### NbW2Mo (Pm) and its lattice parameter b: a scan of pressure

To find the pressure giving NbW2Mo (Pm) a lattice parameter b of 4.4995 Å (tolerance 0.0010 Å), a series of MACE-MPA-0 calculations was carried out in MACE. The settings open to calculation are limited to 0, 2, 4 and 6 GPa.

A first run at 0 GPa yields 4.5081 Å.

At this stage the result is too high. It is known that pressure usually shortens the lattice parameters, so the search moved to 2 GPa, which gave 4.4991 Å.

As this is within the tolerance around the target, the search ends.

An interpolation between the runs puts the point of exactly 4.4995 Å at roughly 1.91 GPa.